Finding the strain along [100] under uniaxial stress at which Zr2HfTaSe8 (P2/m) reaches a chosen density

Calculations with r2SCAN+D3(BJ) in VASP are used to find out which strain along [100] under uniaxial stress brings the density of Zr2HfTaSe8 (P2/m) to 6.558 g/cm³, to within 0.005 g/cm³. No settings other than 0, +0.8, +1.6 and +2.4 % can be used in the calculations.

Starting at 0 %, the calculated value is 6.653 g/cm³. Because stretching a crystal usually lowers its density, and the value at this point is too high, it makes sense to move to +0.8 %. This run gave 6.621 g/cm³. A linear estimate from the last two runs gives about +2.38 %. The next run is therefore made at +2.4 %, the nearest available setting, and gives 6.555 g/cm³. This is within the tolerance of the target, so the search ends here.